## Which of the crystals of space group Cmmm has the Fermi velocity we want

Which of these 12 crystals of space group Cmmm has a Fermi velocity of 5.685 ×10⁵ m/s, within 0.100 ×10⁵ m/s? We'll check them one by one, using WC in FLEUR MaX-R8.1. We didn't relax the structures in this step. They'd been relaxed with PBEsol before.

Here's the mean atomic mass of each candidate. That part is known already.

```
candidate  mean atomic mass (u)
TaNb                     136.93
Nb2WMo                   116.40
TaW                      182.39
TiNb                      70.39
AgW                      145.86
TiNbGe2                   71.51
TiMo                      71.91
NbAg                     100.39
AgMo                     101.91
VW3                      150.62
TiSi                      37.98
TiW                      115.85
```

For crystals of space group Cmmm, a higher mean atomic mass mostly goes with a higher Fermi velocity. That is what earlier results show. So it guides our choice.

The first run is TiMo, and it gives 4.653 ×10⁵ m/s. Too low. So next we want a higher mean atomic mass. That's TiW, at 115.85 u. It gives 4.161 ×10⁵ m/s. The result for TiW moved away from the target. That goes against the rule of thumb. So the mean atomic mass isn't all that counts. We keep going. Since the value is too low, the next crystal should have a higher mean atomic mass. The choice is VW3, at 150.62 u, and it yields 6.106 ×10⁵ m/s. Put a straight line through the last two results. It puts the target at a mean atomic mass of about 143.09 u. Of those left, AgW comes closest, at 145.86 u. It gives 5.616 ×10⁵ m/s. Good. This is the crystal we wanted.